Among 10 crystals of space group I-4m2, one with a bulk modulus of 86.5 GPa, within 6.0 GPa, is sought. Each candidate gets a separate PBEsol calculation in VASP 6.6.1.

For each candidate, the volume per atom from earlier calculations is as follows:

| candidate | volume per atom (Å³) |
|---|---|
| Zn2CdO3 | 13.177 |
| In5SbP4 | 27.083 |
| LuNbSi2O8 | 10.731 |
| SrCuPdGe2 | 18.797 |
| AlSnBrN2 | 15.483 |
| TiPtRuSi2 | 14.932 |
| BeCd2Se3 | 24.024 |
| Hg5Se2S3 | 26.881 |
| Y2VPO8 | 12.540 |
| InAgAu2 | 17.813 |

For crystals of space group I-4m2, earlier results show volume per atom and bulk modulus mostly moving in opposite directions. A larger volume per atom therefore points to a lower bulk modulus.

Candidate one is AlSnBrN2, at 120.0 GPa.

This is too high, so the next candidate has a larger volume per atom: SrCuPdGe2, at 18.797 Å³. It gives 86.5 GPa.

This is the crystal the search was looking for.